This search goes through 13 crystals that contain lead looking for a band gap of 1.4 eV, within 0.1 eV. We run WC in GPAW 26.7.0 on one candidate at a time. We already have the volume per atom for all candidates from earlier work, as follows.

```json
[
  {"candidate": "Pb3TeSeS (P3m1)", "volume per atom (Å³)": 28.93},
  {"candidate": "Li2HfPbSe4 (Pmm2)", "volume per atom (Å³)": 22.92},
  {"candidate": "Si5PbC6 (P31m)", "volume per atom (Å³)": 11.41},
  {"candidate": "PbTiO3 (P4mm)", "volume per atom (Å³)": 12.61},
  {"candidate": "YPbBi2 (P4/mmm)", "volume per atom (Å³)": 28.73},
  {"candidate": "Ge3Pb (P-4m2)", "volume per atom (Å³)": 27.03},
  {"candidate": "PbO2 (rutile)", "volume per atom (Å³)": 14.11},
  {"candidate": "NbRhPb (half-Heusler)", "volume per atom (Å³)": 20.07},
  {"candidate": "CoPb (CsCl type)", "volume per atom (Å³)": 17.12},
  {"candidate": "PbTe (rock salt)", "volume per atom (Å³)": 33.25},
  {"candidate": "SiPb2O4 (I4/mmm)", "volume per atom (Å³)": 12.74},
  {"candidate": "LaRhPb3 (I4mm)", "volume per atom (Å³)": 27.01},
  {"candidate": "SrCu4PbO4 (I-4m2)", "volume per atom (Å³)": 14.50}
]
```

We lean on earlier results for crystals that contain lead, in which a larger volume per atom mostly goes together with a smaller band gap.

The search opens with CoPb. Its band gap is 0.0 eV. The result is below the target, so the next pick has a smaller volume per atom. That is Si5PbC6, with 11.41 Å³, and it gives 2.1 eV. The straight line through the last two results reaches the target at a volume per atom of about 13.31 Å³, so SiPb2O4, with 12.74 Å³, is next. It comes out at 1.4 eV. With that, we have found the crystal we wanted, and no further candidates need checking.